## The Young's modulus of ScS (rock salt) as a function of the share of S replaced by N

We look for the share of S replaced by N that brings the Young's modulus of ScS (rock salt) to 181.81 GPa, with a tolerance of 10.00 GPa. The calculations use PET-OMAD-S as implemented in UPET 0.3.1. Runs are only possible at the following settings: 0, 25, 75 and 100 %.

The first run, at 0 %, gives 147.67 GPa.

Next came 75 %, which gave 318.56 GPa. It was chosen because the first run, made at the outermost setting, had produced a value that was too low, leaving only the settings on one side.

A linear estimate from the last two results puts the target near 15 %. We therefore run at 25 %, the closest available setting, and obtain 188.34 GPa.

The result falls within the tolerance, which completes the search in three runs.

All runs mentioned above appear in the table below, arranged in the order in which they were performed.

| share replaced (%) | Young's modulus (GPa) |
|---|---|
| 0 | 147.67 |
| 75 | 318.56 |
| 25 | 188.34 |